Sought: a crystal, out of 11 crystals of space group P4mm, whose formation energy is within 0.06 eV/atom of -0.28 eV/atom. Method: rev-vdW-DF2. Program: VASP 6.6.1. One candidate per run. The mean nearest-neighbour distance of each candidate, known from earlier calculations, is listed below.

```
candidate   mean nearest-neighbour distance (Å)
Cu3Sn5O8                                  2.118
CdSnSe2                                   2.771
ZnCd2Sn3O6                                2.190
CuSnS2                                    2.448
CaCuSnO3                                  2.098
MgSn3O4                                   2.147
LiSbO2                                    1.997
Cr2TeSe                                   2.473
Mg2CdCuO4                                 2.051
Cd4TeSe2S                                 2.753
Mn2SbCl                                   2.481
```

In earlier results for crystals of space group P4mm, mean nearest-neighbour distance and formation energy mostly rise together, with a larger mean nearest-neighbour distance corresponding to a higher formation energy. Candidates are chosen accordingly.

1. First, Cd4TeSe2S is calculated, giving -0.43 eV/atom.
2. Since the result falls short of the target, the search turns to CdSnSe2, whose mean nearest-neighbour distance is larger, at 2.771 Å. Its result is -0.25 eV/atom.

This meets the target within the tolerance, and the search among the crystals ends here.